We searched 9 crystals that contain aluminium for an effective hole mass of 1.030 mₑ (within 0.030 mₑ). The effective hole mass of each candidate was computed in turn with PBE in VASP. Earlier calculations give the minimum direct gap for every candidate, as summarised in the following table.

| candidate | minimum direct gap (eV) |
|---|---|
| Ti2AlNi2P (R3m) | 0.347 |
| Sc4AlInSb6 (Cm) | 0.889 |
| Al2B2AsP3 (Amm2) | 0.418 |
| Al7Sb3As3P (P1) | 1.528 |
| Al5InSb5As (Cm) | 0.504 |
| YAlBN3 (P2_1) | 1.734 |
| CaZrAl2O6 (I-42m) | 2.751 |
| AlB4SbAs4 (Cm) | 0.822 |
| Al2B3P2N3 (Cm) | 1.565 |

Among crystals that contain aluminium, a larger minimum direct gap has mostly gone together with a larger effective hole mass in earlier results. This trend guides which candidate we try next.

1. The first candidate is AlB4SbAs4, with an effective hole mass of 0.244 mₑ.
2. To bring the result up, we pick a crystal with a larger minimum direct gap, namely CaZrAl2O6 (2.751 eV), and obtain 1.045 mₑ.

This meets the target of 1.030 mₑ within the tolerance, so the search ends with this crystal.